Among 15 crystals of space group R3m, which one has a minimum optical phonon frequency of 175.0 cm⁻¹ to within 3.0 cm⁻¹? We calculate the minimum optical phonon frequency with r2SCAN in the unnamed plane-wave code, taking one candidate at a time. The table below lists the mean nearest-neighbour distance of each candidate, as known from earlier calculations.

| candidate | mean nearest-neighbour distance (Å) |
|---|---|
| AlBAs2 | 2.184 |
| AlGa4N5 | 1.928 |
| Zn2CdHgS4 | 2.403 |
| GaInGeO4 | 2.002 |
| Zn5Te2Se2S | 2.458 |
| ZnInAsSe | 2.497 |
| ZnSiN2 | 1.774 |
| Zn3AlInO6 | 1.950 |
| In2CS | 2.277 |
| GeTe | 2.814 |
| Ga4SbAsP2 | 2.411 |
| Mg2BeCd2Te5 | 2.700 |
| Al5Sb4As | 2.607 |
| In2AsN | 2.297 |
| TaVMoC2 | 2.113 |

The search is guided by a trend seen in earlier results for crystals of space group R3m, namely that those with a larger mean nearest-neighbour distance mostly have a lower minimum optical phonon frequency.

Our first calculation is for Zn2CdHgS4, and the result is 24.7 cm⁻¹. We are below the target, so a crystal with a smaller mean nearest-neighbour distance comes next. For ZnSiN2, with 1.774 Å, the value is 173.4 cm⁻¹. This crystal therefore meets the target of 175.0 cm⁻¹ within the tolerance, and the search ends after two runs.